This section determines, by r2SCAN calculations in GPAW 26.7.0, the pressure that brings the density of Au (fcc) to 19.9 g/cm³ with a tolerance of 0.1 g/cm³. Runs may be carried out at 0, 4, 8 and 16 GPa, and at no other settings.

Run one is made at 0 GPa and gives 18.4 g/cm³. It is known that pressure raises the density. With the present value too low, the search therefore moves to 4 GPa, which returns 18.8 g/cm³. The last two points, joined by a straight line, meet the target at around 15.0 GPa. Taking the nearest available setting, 16 GPa, the result is 19.9 g/cm³. This is within tolerance of the target, so the search ends here.